The question was what biaxial strain in the (001) plane brings the mean nearest-neighbour distance of NiSi2 (fluorite) to 2.3542 Å, give or take 0.0020 Å. I searched for the answer with PET-MAD-S 1.6 in UPET. The settings available to me are -1.5, 0, +1.5 and +3 %, and nothing in between.

The first calculation was at 0 %. It came out at 2.3253 Å.
The last result was too low, and since stretching a crystal usually moves its atoms apart, +1.5 % was the sensible next setting. That run gave 2.3383 Å.
A straight line through the last two runs reaches the target at about +3.3 %. The nearest setting I could use was +3 %, and it gave 2.3534 Å.
This is close enough to 2.3542 Å, and the search ended with that run.